I need the biaxial strain in its plane at which GdYBr6 (single layer) has a mean nearest-neighbour distance of 2.822 Å, with a tolerance of 0.001 Å. To find it I ran MACE-MPA-0+D3(BJ) calculations in MACE 0.3.16 at several settings. For this check, calculations are possible at -1, -0.5, 0, +0.5 and +1 % only, and I cannot add intermediate settings.

The first run, at 0 %, gives 2.817 Å.

Status: the value is too low. From physics, stretching a crystal usually moves its atoms apart. I therefore ran +1 % next, which returned 2.822 Å. That meets the target within tolerance. I ended the search after two runs.